At which biaxial strain in the (0001) plane does the volume per atom of TiSn3S8 (R-3m) reach 22.73 Å³, within 0.04 Å³? Calculations with PBEsol in Quantum ESPRESSO answer this. We can compute the crystal only at 0, +0.75, +1.5 and +2.25 %.

At 0 %, the calculation returns 22.22 Å³.

The current value is too low. It is known that stretching a crystal usually gives it more volume, so the search shifts to +1.5 % and finds 22.72 Å³. That meets the target of 22.73 Å³ within the tolerance, so no further runs are needed.